The runs below search 12 crystals that contain lanthanum for one whose volume per atom is 12.2 Å³, allowing 0.7 Å³ either way. Each run covers one candidate and uses SevenNet-0 in SevenNet. The table below lists the mean atomic mass of each candidate, which was known before the search began.

```json
[
  {"candidate": "LaLu2SbO6 (R32)", "mean atomic mass (u)": 70.66},
  {"candidate": "LaYSi2O7 (C2)", "mean atomic mass (u)": 36.00},
  {"candidate": "LaAl2Pb2 (P-3m1)", "mean atomic mass (u)": 121.45},
  {"candidate": "La3YO6 (Pm)", "mean atomic mass (u)": 60.16},
  {"candidate": "LaAl2BiO6 (R32)", "mean atomic mass (u)": 49.78},
  {"candidate": "LiLa3In4 (I4mm)", "mean atomic mass (u)": 110.37},
  {"candidate": "La2AlRuO6 (R-3)", "mean atomic mass (u)": 50.19},
  {"candidate": "LaCl3 (P6_3/m)", "mean atomic mass (u)": 61.31},
  {"candidate": "LaNbInC (P6_3mc)", "mean atomic mass (u)": 89.66},
  {"candidate": "LaIn4Bi3O12 (Pm)", "mean atomic mass (u)": 70.86},
  {"candidate": "LaC2 (I4/mmm)", "mean atomic mass (u)": 54.31},
  {"candidate": "La3Y3Ta2O14 (Pm)", "mean atomic mass (u)": 57.70}
]
```

Earlier results for crystals that contain lanthanum show that those with a higher mean atomic mass mostly have a larger volume per atom. This guides the choice of candidates.

The first candidate is LaAl2BiO6, and its volume per atom comes out as 11.1 Å³. That is below the target. The next candidate therefore has a higher mean atomic mass: LaC2, at 54.31 u, which gives 17.1 Å³. The last result is too high, so a crystal with a lower mean atomic mass is next: La2AlRuO6, whose mean atomic mass is 50.19 u. It gives 12.0 Å³. This crystal meets the target of 12.2 Å³, which ends the search.